# Finding the biaxial strain in the (001) plane that gives ZrHfO4 (P-4m2) its target volume per atom

For ZrHfO4 (P-4m2), we are looking for the biaxial strain in the (001) plane that gives a volume per atom of 11.67 Å³ within 0.01 Å³. Each run is a SevenNet-0 calculation in SevenNet. For now, the set of settings we can run is limited to 0, +0.5, +1 and +1.5 %.

At 0 %, the starting point, the result is 11.49 Å³. So far the result is too low. Since stretching a crystal usually gives it more volume, we moved to +1 % next, and that gave 11.67 Å³. That is within the tolerance, so the search ends here after two runs.